Among 11 crystals of four elements, one with a mean nearest-neighbour distance of 2.0100 Å, within 0.0200 Å, was sought. Candidates were calculated one after another with r2SCAN in VASP 6.6.1. The candidates and their known mean atomic masses are listed below.

| candidate | structure | mean atomic mass (u) |
|---|---|---|
| Al2GaInSe4 | I222 | 69.3 |
| CoPd3Si2Ge2 | Pm | 72.5 |
| Zn2Cd2SeS3 | P3m1 | 66.3 |
| Hg5TeSe3S | Imm2 | 140.0 |
| Ba3Ta2NiO9 | P-3m1 | 65.1 |
| BeAg2GeS4 | I-42m | 53.2 |
| TiTaNbRu3 | Amm2 | 104.2 |
| Cd6TeSe4S | Cm | 95.8 |
| LuVPb2O6 | P4/mmm | 73.6 |
| LaTiSnO6 | I-4 | 44.6 |
| ZrHfPb2O6 | R3m | 78.0 |

Earlier data on crystals of four elements linked a higher mean atomic mass with a larger mean nearest-neighbour distance in most cases. This relation, limited to crystals of four elements, directed the search.

Candidate 1, ZrHfPb2O6, gave a mean nearest-neighbour distance of 2.1117 Å.

Above target, so the search moved to a lower mean atomic mass: Zn2Cd2SeS3 (66.3 u) gave 2.4010 Å.

With Zn2Cd2SeS3 the result moved away from the target, contrary to the rule of thumb. More than the mean atomic mass was involved, so the search went on. Since the value exceeded the target, LaTiSnO6 was chosen for its lower mean atomic mass of 44.6 u. Its result was 2.0132 Å.

The match was found here, after three runs.